Selecting from crystals that contain carbon by their densities

Calculations with PBEsol, carried out in VASP for one candidate after another, are used to find which of 9 crystals that contain carbon has a density of 10.927 g/cm³ within 0.300 g/cm³. Already available for all candidates is the mean atomic mass, listed in the following table.

| candidate | mean atomic mass (u) |
|---|---|
| InRe6GeC2 (P4/mmm) | 132.87 |
| Hf4Ta3C7 (C2/m) | 95.78 |
| GaCd3C (Pm-3m) | 83.79 |
| Ta2NbC3 (P-62c) | 81.81 |
| SrZn2CO (P3m1) | 49.28 |
| TaW3CN3 (Cm) | 98.31 |
| NbC (R3m) | 52.46 |
| TaNb5C3N3 (P31m) | 60.29 |
| ZrWC (Fmmm) | 95.69 |

Within crystals that contain carbon, earlier results show the density mostly rising as the mean atomic mass does, so that a higher mean atomic mass points to a higher density. This guides the selection.

We begin with InRe6GeC2, which gives 16.150 g/cm³. This is too high, so a crystal with a lower mean atomic mass comes next: ZrWC, with 95.69 u. It gives 12.265 g/cm³. According to a straight line through the two most recent results, the target corresponds to a mean atomic mass of about 82.89 u. Of the crystals not yet calculated, GaCd3C, with 83.79 u, lies nearest, and it gives 7.249 g/cm³. In this case the search yields no crystal that meets the requirement. According to the calculations and the rule that directed the choice of candidates, the mean atomic mass sought lies between 83.79 u and 95.69 u. None of the untried crystals has a value there. The closest of the results, 12.265 g/cm³, was obtained for ZrWC in the course of three runs.